Here the aim is to adjust the pressure until the volume per atom of Re (hcp) comes within 0.030 Å³ of 14.586 Å³. Each run is a calculation with PET-MAD-S 1.6 in UPET 0.3.1. The calculations can be carried out only at the following settings: 0, 2.5, 5 and 10 GPa.

A first calculation is made at 5 GPa. The result is 14.434 Å³. The current value is too low. From physics we expect the following: pressure lowers the volume per atom. Following this, we continue with 0 GPa and obtain 14.726 Å³. If we draw a straight line through the last two runs, it meets the target at roughly 2.4 GPa. We therefore take the nearest available setting, 2.5 GPa, and obtain 14.579 Å³. Since this value is close enough to the target of 14.586 Å³, the search is complete. It took three runs.